The search covers 8 crystals of space group Amm2 that contain silicon. Target: a density of 8.5 g/cm³, within 0.2 g/cm³. Each run is one PBEsol calculation in the unnamed code for one candidate. For every candidate, we already know the mean atomic mass:

```
candidate	mean atomic mass (u)
CoPdSi	64.5
Co2Pd4Si3	69.8
Pd4Pt2Si3	100.0
Ga4SiSnO10	36.6
ZrTi2TaSi8	49.4
Si5Ge3	44.8
In4SiSnO10	47.9
Al4SiSnO10	25.9
```

For crystals of space group Amm2 that contain silicon, a higher mean atomic mass mostly means a higher density. We use this to choose the next candidate.

We start with Ga4SiSnO10. The result is 5.5 g/cm³.

The result is below the target. Next: a crystal with a higher mean atomic mass, namely CoPdSi (64.5 u). Result: 8.5 g/cm³.

This is the crystal we wanted. It took two runs.